The density of states near the Fermi level as a criterion for choosing among films that contain titanium

Which of 10 films that contain titanium has a density of states near the Fermi level of 0.573 states/eV per atom, within 0.020 states/eV per atom? The density of states near the Fermi level is calculated for one candidate at a time with PBEsol in VASP 6.6.1.

Earlier calculations give the mean nearest-neighbour distance of every candidate. These values are collected in the following table.

```
candidate        crystal structure    film  mean nearest-neighbour distance (Å)
TiAg(110)                   P4/nmm   8.1 Å                                2.769
TiPdSi2(010)                Pmc2_1  14.3 Å                                2.427
ZrTiNbN3(110)                 I4mm   6.6 Å                                2.093
Ti2AlPt2As(100)             Pmn2_1   7.7 Å                                2.489
TiW4(100)                     C2/m  19.2 Å                                2.647
TiIrSi2(010)                P2_1/m   6.0 Å                                2.408
ZrTiN2(11-20)                 R-3m   7.8 Å                                2.058
Ti2GaSeS2(100)                  C2   3.5 Å                                2.440
TiCuRuW(110)                  P4mm   4.4 Å                                2.551
TiNbN2(10-10)                P-3m1   7.6 Å                                2.083
```

In earlier results for films that contain titanium, the mean nearest-neighbour distance and the density of states near the Fermi level mostly rise together, so a larger mean nearest-neighbour distance points to a higher density of states near the Fermi level. This rule informs the choice.

A first calculation for Ti2AlPt2As(100) gives a density of states near the Fermi level of 0.873 states/eV per atom. The value lies above the target. A smaller mean nearest-neighbour distance is called for, and ZrTiNbN3(110), at 2.093 Å, gives 0.449 states/eV per atom. The value lies below the target. A larger mean nearest-neighbour distance is called for, and TiPdSi2(010), at 2.427 Å, gives 0.591 states/eV per atom. This meets the target of 0.573 states/eV per atom within the tolerance. The crystal sought has been found after three runs.